La2Ti2O7 (Cmc2_1): mean nearest-neighbour distance controlled by biaxial strain in the (001) plane

We look for the biaxial strain in the (001) plane that brings the mean nearest-neighbour distance of La2Ti2O7 (Cmc2_1) to 2.002 Å, within 0.001 Å, using r2SCAN calculations in the unnamed code. The accessible settings are limited to 0, +1, +2 and +3 %.

The first run, at 0 %, gives 1.975 Å. So far the value is too low, and stretching a crystal usually moves its atoms apart. Hence the next run uses +1 %. Result: 1.984 Å. A straight line through the last two runs reaches the target at about +3.0 %. The nearest available setting is +3 %, which gives 2.002 Å. This lies within the tolerance of the target, so no further run is needed. Total: three runs.